Crystals that contain oxygen: a search on effective hole mass

Target: an effective hole mass of 2.808 mₑ, within 0.100 mₑ. The candidates are 9 crystals that contain oxygen. We run revPBE+D3(BJ) calculations in CP2K, one crystal after another. Before these calculations, all structures had been relaxed with PBE. The table below shows the minimum direct gap for each candidate. These values come from earlier calculations.

| candidate | structure | minimum direct gap (eV) |
|---|---|---|
| CaGe2O5 | P-1 | 2.40 |
| LiGaSn2O6 | R3 | 2.03 |
| GaInSn2O6 | R3 | 1.52 |
| SrZnTeO | Cmcm | 1.43 |
| SrSnO3 | Pnma | 1.81 |
| SrCdTeO | Cmcm | 0.36 |
| SrMgTeO | Cmcm | 1.76 |
| CaZn3O4 | Pm | 1.41 |
| SiO2 | C2 | 6.89 |

Earlier results for crystals that contain oxygen show a trend. Those with a larger minimum direct gap mostly have a larger effective hole mass. We use this to guide the choice.

1. The first candidate is LiGaSn2O6. Its effective hole mass comes out as 2.066 mₑ.
2. The value falls short. CaGe2O5 has a larger minimum direct gap, namely 2.40 eV. We calculate it and get 2.742 mₑ.

This is the crystal the search was after. It took two runs to find it.